The goal is a mean nearest-neighbour distance of 2.852 Å for LaRu3Pb2 (P6/mmm), within 0.002 Å. We vary the pressure and calculate with SevenNet-l3i5 in SevenNet. Calculations are available only at 0, 1.5, 3 and 6 GPa.

We start at 0 GPa. This gives 2.863 Å. The value so far is too high. Since pressure usually brings the atoms closer together, the next run uses 3 GPa. It gives 2.843 Å. A straight line through the last two runs reaches the target at about 1.7 GPa. The nearest available setting is 1.5 GPa. It gives 2.853 Å. This is within the tolerance of the target, so the search stops.